The question was which of 12 crystals that contain arsenic comes to a maximum zone-centre phonon frequency without LO shift of 698.88 cm⁻¹, within 20.00 cm⁻¹. I calculated the maximum zone-centre phonon frequency without LO shift one candidate at a time with PET-MAD-S 1.6 in UPET 0.3.1.

The following table gives the mean nearest-neighbour distance of all the candidates, as found in earlier calculations.

\begin{tabular}{lrr}
\hline
candidate & structure & mean nearest-neighbour distance (Å) \\
\hline
GaInAsP & P-4m2 & 2.477 \\
Al3B2AsP4 & R3m & 2.167 \\
GaSbAsP & Pmm2 & 2.498 \\
MgSnAsP & I2\_12\_12\_1 & 2.564 \\
Al2GaSbAs2 & I-4m2 & 2.509 \\
In2BAs2N & P3m1 & 2.098 \\
AlIn2AsP2 & P-3m1 & 2.669 \\
Zr2SbAs3S12 & Pm & 2.240 \\
AlIn3SbAs3 & Pmm2 & 2.577 \\
Na2Li2AsBr & R3m & 2.685 \\
Ga5SbAs6 & P31m & 2.489 \\
Al2AsP & P-4m2 & 2.404 \\
\hline
\end{tabular}

Earlier results for crystals that contain arsenic show that those with a larger mean nearest-neighbour distance mostly have a lower maximum zone-centre phonon frequency without LO shift, and I used this to guide the choice.

1. To begin with I took Ga5SbAs6, which gave 252.77 cm⁻¹.
2. Being too low, the result pointed to a crystal with a smaller mean nearest-neighbour distance. That was In2BAs2N, at 2.098 Å, with a result of 953.44 cm⁻¹.
3. A straight line through the last two results puts the target at a mean nearest-neighbour distance of about 2.240 Å. Of the crystals left, Zr2SbAs3S12 comes nearest, at 2.240 Å, and it gave 460.61 cm⁻¹.
4. A linear estimate from the last two results gives a mean nearest-neighbour distance of roughly 2.171 Å, so I took Al3B2AsP4, the nearest of those left at 2.167 Å, and got 706.87 cm⁻¹.

This is therefore the crystal the search was meant to find, reached after four runs.